# The maximum atomic spin moment of crystals of space group P2/m and the search for a prescribed value

Among 9 crystals of space group P2/m, a crystal is sought whose maximum atomic spin moment is 0.9 μB, to within 0.1 μB. For this purpose the maximum atomic spin moment is calculated candidate by candidate with LAK using VASP. The crystal structures had been relaxed beforehand with PBEsol. Earlier calculations provide the density of states near the Fermi level for every candidate. These values are collected in the following table.

| candidate | DOS within 0.2 eV of the Fermi level (states/eV per atom) |
|---|---|
| Fe4Ni5Pt | 0.5 |
| MnCrB8 | 0.1 |
| MnFe3Ni4 | 0.5 |
| MnReS4 | 0.3 |
| MnWB8 | 0.1 |
| CoNi2Cu | 0.7 |
| CoNi2Pt | 0.5 |
| CoNiRu2 | 0.8 |
| FeNi2Pt | 0.6 |

Earlier results for crystals of space group P2/m show that those with a higher density of states near the Fermi level mostly have a larger maximum atomic spin moment. This is used to guide the choice of candidates.

The search begins with MnFe3Ni4, and its maximum atomic spin moment is found to be 3.5 μB. A crystal with a lower density of states near the Fermi level is needed because the last value is too high. The choice falls on MnWB8 (density of states near the Fermi level 0.1 states/eV per atom), which gives 0.9 μB. The result lies within the tolerance of the target, so this is the crystal that was looked for, and the search is concluded after two runs.